Adjusting pressure to reach a target change in volume per atom in SrZrTi2O6 (P4/mmm)

The aim is to find the pressure at which the change in volume per atom of SrZrTi2O6 (P4/mmm) reaches -2.128 %, within 0.200 %, using MACE-MPA-0 calculations in MACE. At present, the calculations can be carried out at 4, 8, 12 and 16 GPa only.

The first run, at 12 GPa, gives -5.423 %.

The result lies below the target. To find out which way to move, a second run is made at 4 GPa, giving -2.006 %. The search is complete after two runs, since the value meets the tolerance.